The question is which of 8 films that contain hafnium reaches a surface energy of 1.150 J/m², to within 0.040 J/m². Each candidate is calculated separately with SevenNet-0+D3(BJ), using SevenNet.

Earlier calculations give the mean nearest-neighbour distance of each candidate, as listed below.

```
candidate        crystal structure    film  mean nearest-neighbour distance (Å)
CaHfO2F2(11-20)                R3m   3.7 Å                               2.0652
HfSnO4(010)                   Cmmm   6.8 Å                               2.0057
HfGeO4(100)                   Cmmm   9.8 Å                               1.9153
HfSiO4(100)                  I-4m2   3.7 Å                               1.7770
HfO2(010)                   P2_1/c  10.4 Å                               2.0306
HfTiO4(100)                   C2/m  15.1 Å                               1.9465
ZrHfO4(100)                   P2_1  15.1 Å                               2.0676
Sr2HfSnO6(100)                I4/m   8.7 Å                               2.1218
```

To decide which candidate to try, we use what is known about films that contain hafnium. Earlier results show that those with a larger mean nearest-neighbour distance mostly have a higher surface energy. The first calculation is for HfSnO4(010) and gives 1.206 J/m². This is too high, so the next candidate should have a smaller mean nearest-neighbour distance. We take HfTiO4(100), whose mean nearest-neighbour distance is 1.9465 Å. It gives 1.176 J/m². This crystal meets the target of 1.150 J/m² within the tolerance. The search ends here, after two runs.